### Screening crystals that contain molybdenum for a chosen density

The task is to find, among 10 crystals that contain molybdenum, a crystal with a density of 6.1 g/cm³, give or take 0.1 g/cm³. We compute the candidates one by one with PBE+D3(BJ) in VASP. The table lists the known mean atomic mass of every candidate.

\begin{tabular}{lrr}
\hline
candidate & structure & mean atomic mass (u) \\
\hline
ReMoTe2S2 & Pm & 100.2 \\
CrMoS4 & P-6m2 & 46.0 \\
W3MoTe4Se4 & Pmm2 & 122.8 \\
WMoTeS3 & Imm2 & 83.9 \\
WMo3Te2Se4S2 & Pm & 92.2 \\
Mo4TeSe4S3 & Pm & 77.0 \\
MoSnSe2S2 & P3m1 & 72.8 \\
Mo2SeS3 & C2/m & 61.2 \\
TaMo3S8 & P-6m2 & 60.4 \\
MoSnSe4 & P-6m2 & 88.4 \\
\hline
\end{tabular}

Among crystals that contain molybdenum, mean atomic mass and density mostly rise together: a higher mean atomic mass tends to mean a higher density. This guides our choice.

We start with ReMoTe2S2, which gives 8.0 g/cm³.

Too high. Next is MoSnSe2S2, whose mean atomic mass is lower, at 72.8 u. The result is 5.8 g/cm³.

From the last two results, a straight line gives about 76.5 u for the mean atomic mass. We take Mo4TeSe4S3 (77.0 u) and get 6.6 g/cm³.

No crystal was found. The wanted mean atomic mass should fall between 72.8 u and 77.0 u, going by the results and the rule behind the search. None of the remaining candidates falls there. MoSnSe2S2 came closest, with 5.8 g/cm³. The target was 6.1 g/cm³.